Let's find which of 10 crystals of three elements reaches a Debye temperature of 753.78 K, within 20.00 K. The Debye temperature of each candidate comes from MACE-MPA-0 in MACE, one at a time. So before starting, here is the mean nearest-neighbour distance of each candidate, as found in earlier calculations.

| candidate | structure | mean nearest-neighbour distance (Å) |
|---|---|---|
| GaAlP2 | P3m1 | 2.38 |
| Ti2TaSi6 | C222 | 2.55 |
| In4AsP3 | P-43m | 2.60 |
| Al5CoAg | Cm | 2.54 |
| Co5AgPd | P2_1/m | 2.49 |
| Fe5Pt2Os | Cmmm | 2.63 |
| CdFeCo2 | P4/mmm | 2.53 |
| VMoC2 | P4/mmm | 2.14 |
| PbSb2O6 | R-3m | 2.07 |
| LaYSb2 | R-3m | 3.17 |

So for crystals of three elements, the earlier results suggest a rule: when the mean nearest-neighbour distance is larger, the Debye temperature is mostly lower. We use that to pick candidates.

The first candidate is In4AsP3, which gives 260.34 K. Too low. We go to a smaller mean nearest-neighbour distance and take VMoC2, whose mean nearest-neighbour distance is 2.14 Å. That gives 741.18 K. So this crystal is the match, and the search ends after two runs.